Target: a mean nearest-neighbour distance of 3.0449 Å for Li (R-3m), within 0.0009 Å. The setting varied is strain along [0001] under uniaxial stress, and each run is carried out with PBEsol in VASP. Only the settings -1, 0, +1 and +2 % are available for runs in this workflow.

The first run, at 0 %, gives 3.0371 Å. Too low. A single run cannot indicate the direction of change, so we try -1 % next, which gives 3.0444 Å. With this value inside the tolerance, the workflow finishes.